## Selecting, from films that contain lanthanum, a crystal of given surface energy

Among 12 films that contain lanthanum, one with a surface energy of 1.31 J/m² within 0.05 J/m² is sought. Candidates are calculated one after the other with PET-MAD-S 1.6 using UPET 0.3.1.

The following table lists the mean nearest-neighbour distance of the candidates, taken from earlier calculations.

| candidate | crystal structure | film | mean nearest-neighbour distance (Å) |
|---|---|---|---|
| LaYSi(100) | I4/mmm | 4.4 Å | 2.91 |
| LaIrSi3(100) | I4mm | 4.3 Å | 2.52 |
| LaAl2BiO6(100) | I-42m | 8.1 Å | 1.96 |
| RbLaS2(11-20) | R-3m | 8.5 Å | 2.89 |
| LaB6(110) | Pm-3m | 14.7 Å | 1.87 |
| LaAl3Cu(100) | I4mm | 4.3 Å | 2.58 |
| LaAl3Ag(100) | I4mm | 10.9 Å | 2.71 |
| LaAlTe3(100) | I-4m2 | 6.6 Å | 2.74 |
| LaRh2B2C(100) | I4/mmm | 7.7 Å | 1.90 |
| La2InNi2(100) | P4/mbm | 7.5 Å | 2.62 |
| LaVN2F2(110) | Imma | 5.3 Å | 1.87 |
| LaInPt(10-10) | P-62m | 13.4 Å | 2.90 |

For films that contain lanthanum, previous results suggest that the mean nearest-neighbour distance and the surface energy tend to move in opposite directions: those with a larger mean nearest-neighbour distance mostly have a lower surface energy. This serves as a guide in the present search.

The first candidate is LaYSi(100), with a surface energy of 0.88 J/m². This value is too low, so a crystal with a smaller mean nearest-neighbour distance is considered next: La2InNi2(100), whose mean nearest-neighbour distance is 2.62 Å. It gives 1.03 J/m². Drawing a straight line through the two most recent results, the target corresponds to a mean nearest-neighbour distance of roughly 2.08 Å. Among the candidates left, LaAl2BiO6(100), with 1.96 Å, lies closest, and its calculation gives 1.43 J/m². To lower the result, a candidate with a larger mean nearest-neighbour distance is selected, namely LaIrSi3(100) (2.52 Å). It yields 1.31 J/m². As this value is within the tolerance of the target, the search is concluded, and this crystal is the one sought.